Among 12 crystals of space group C2/m, we look for one with a maximum zone-centre phonon frequency without LO shift of 729 cm⁻¹, within 30 cm⁻¹, calculating each candidate separately with PBE in VASP.

Below, the volume per atom of each candidate is given as found in earlier calculations.

```
candidate  volume per atom (Å³)
Mg5Te3Se2                24.356
Mg4HfSiO8                10.955
GaAlSb2                  23.877
Li3Mg2                   20.708
In3Sn2                   27.749
WMoSi4                   13.631
Sc3InN4                  11.915
Sb4Te3Se3                31.980
SiGe3O8                   9.300
TiSi3O8                   8.679
Sc5InN6                  11.787
Si3SnO8                   9.069
```

Earlier results indicate that, for crystals of space group C2/m, the maximum zone-centre phonon frequency without LO shift is mostly lower where the volume per atom is larger. The choice of candidates follows this pattern.

The first candidate is Mg5Te3Se2, and its maximum zone-centre phonon frequency without LO shift comes out as 221 cm⁻¹.

The value falls short of the target, so the next choice is SiGe3O8, whose volume per atom is smaller at 9.300 Å³. Its result is 816 cm⁻¹.

Next comes Sc5InN6, whose volume per atom of 11.787 Å³ is closest to the linear estimate of 11.501 Å³. Its result is 605 cm⁻¹.

A linear estimate based on the last two results points to a volume per atom of about 10.325 Å³, and Mg4HfSiO8, the nearest remaining candidate at 10.955 Å³, yields 717 cm⁻¹.

That matches the target of 729 cm⁻¹, so this is the crystal that was sought.